### Adjusting the biaxial strain in the (0001) plane to reach a required mean nearest-neighbour distance of BAs (P6_3/mmc)

The question is at which biaxial strain in the (0001) plane the mean nearest-neighbour distance of BAs (P6_3/mmc) reaches 1.984 Å, within 0.006 Å. This is answered by calculations with LDA in CP2K. Apart from -3, -1.5, 0, +1.5 and +3 %, no settings are accessible to the runs.

At 0 %, a value of 1.927 Å is obtained. The value so far is too low. Since stretching a crystal usually moves its atoms apart, the next run uses +1.5 %, which gives 1.956 Å. A straight line through the last two runs reaches the target at about +2.9 %. The nearest available setting is +3 %, which gives 1.984 Å. This falls within the tolerance, so the search is complete after three runs.